Dependence of the effective hole mass of K6ZnTe4 (P6_3mc) on biaxial strain in the (0001) plane

The aim was to find the biaxial strain in the (0001) plane that brings the effective hole mass of K6ZnTe4 (P6_3mc) to 0.76 mₑ, within 0.01 mₑ. The calculations used PBE in GPAW. Only the settings -2, -1, 0, +1 and +2 % can be computed.

At 0 %, the first calculation gave 0.79 mₑ.

The value was too high, but one run cannot show the direction. We therefore ran a second calculation at +1 % and obtained 0.76 mₑ. This meets the tolerance. In total, the search required two runs.